The question is which of 9 sheets that contain bromine has an energy above the bulk of 0.39 J/m², within 0.01 J/m². The energy above the bulk was calculated for one candidate at a time, with rVV10 in the unnamed plane-wave code. For each candidate, the mean nearest-neighbour distance from earlier calculations is as follows.

```
candidate          form  mean nearest-neighbour distance (Å)
CdFeBr4        2 layers                               2.6915
Ge2BrN         2 layers                               2.1997
NiBr2          3 layers                               2.5710
CrCuBr4        2 layers                               2.5642
CrSBr          2 layers                               2.4513
FeBr2          2 layers                               2.6391
GePbI2Br2  single layer                               2.9886
CoSBr          2 layers                               2.3187
BiBrO          2 layers                               2.6517
```

For sheets that contain bromine, previous results indicate that the mean nearest-neighbour distance and the energy above the bulk tend to move in opposite directions: where the mean nearest-neighbour distance is larger, the energy above the bulk is mostly lower. This informs the order of candidates. For the first candidate, GePbI2Br2, the energy above the bulk comes out as 0.25 J/m². That is too low, so the next candidate should have a smaller mean nearest-neighbour distance: CoSBr, at 2.3187 Å. It gave 0.39 J/m². This crystal is accordingly the one that was being looked for, and no further candidates need to be examined.